Tuning the lattice parameter a of Ta2Nb3As5 (C2/m) by pressure

The pressure is sought at which the lattice parameter a of Ta2Nb3As5 (C2/m) comes to 12.5479 Å, within 0.0080 Å. The lattice parameter a is calculated with PET-MAD-S 1.6 in UPET. Runs can be made only at 0, 3, 6 and 9 GPa.

Run 1 (0 GPa): 12.6549 Å. The value is too high. Given that pressure usually shortens the lattice parameters, the appropriate next setting is 3 GPa. The run with 3 GPa gives 12.6043 Å. The linear estimate is about 6.3 GPa, and the nearest setting available is 6 GPa. It gives 12.5527 Å. That meets the target: 6 GPa, with 12.5527 Å, after three runs.